Question: which of 16 crystals that contain caesium has a band gap of 1.096 eV, within 0.100 eV? The band gap is calculated one candidate at a time with mBJ in VASP 6.6.1. Structures were relaxed beforehand with r2SCAN. The table lists the mean atomic mass, known beforehand, for each candidate.

```
candidate          structure  mean atomic mass (u)
CsCdP                 P4/nmm                  92.1
Cs2Se3                Cmc2_1                 100.5
CsCdCl3     cubic perovskite                  70.3
Cs6Se2ICl              P-6m2                 111.8
Cs2PtI6                Fm-3m                 135.8
Cs2TeCl6               Fm-3m                  67.3
Cs2SnI6                Fm-3m                 127.3
CsGeI3                   R3m                 117.2
Cs2GePbO4                 C2                  76.2
CsZnAs3O6                 R3                  47.2
CsHgAs3O6                 R3                  59.5
Cs3TaO8                I-42m                  59.0
Cs3Bi                  Fm-3m                 151.9
Cs3Sb                  Fm-3m                 130.1
Cs2LiScCl6              R-3m                  53.0
Cs3As                  Fm-3m                 118.4
```

Earlier results for crystals that contain caesium show that those with a higher mean atomic mass mostly have a smaller band gap. This guides the choice of the next candidate. The search starts at CsHgAs3O6, which gives a band gap of 2.736 eV. To bring the value down, CsCdP is chosen for its higher mean atomic mass (92.1 u). Result: 1.239 eV. From the last two results on a straight line, the target lies at about 95.2 u in mean atomic mass. The run on Cs2Se3 (100.5 u) gives 1.553 eV. The result for Cs2Se3 moved away from the target, against the rule of thumb. Mean atomic mass is not all that counts. The search continues. To bring the value down, Cs6Se2ICl is chosen for its higher mean atomic mass (111.8 u). Result: 3.707 eV. The rule of thumb fails for Cs6Se2ICl: its result moved away from the target. So mean atomic mass is not the only factor. The search goes on. To bring the value down, Cs3Bi is chosen for its higher mean atomic mass (151.9 u). Result: 1.101 eV. The result is close enough to 1.096 eV, and the search ends with this crystal.